# Search over biaxial strain in the (0001) plane for a prescribed density of Ti3Ru7W3 (R3m)

At which biaxial strain in the (0001) plane does Ti3Ru7W3 (R3m) attain a density of 12.451 g/cm³, within a tolerance of 0.030 g/cm³? Calculations with PBEsol in VASP are used to answer this. Runs can be carried out at -2.4, -1.2, 0, +1.2 and +2.4 % only.

The search begins at -1.2 %, where the result is 12.290 g/cm³.

The present value is too low. As stretching a crystal usually lowers its density, the appropriate next setting is -2.4 %. The calculation at this setting gives 12.459 g/cm³.

The run at -2.4 % gives 12.459 g/cm³, which satisfies the target of 12.451 g/cm³. The search is complete after two runs.